Here we search for the biaxial strain in the (110) plane that brings the minimum direct gap of GaP (zinc blende) to 2.229 eV, to within 0.030 eV. Each trial is a calculation with r2SCAN+D3(BJ)-ATM in the unnamed code. Only -1, 0, +1 and +2 % are available as settings for the runs, and any answer must be chosen from among them.

The first run is made at 0 % and gives a value of 2.454 eV. So far the result is too high. With only one point we do not know which way the setting should move, so a second run at +1 % follows, giving 2.235 eV. This is close enough to 2.229 eV to count as a match, so no further runs are needed. In total we made two runs.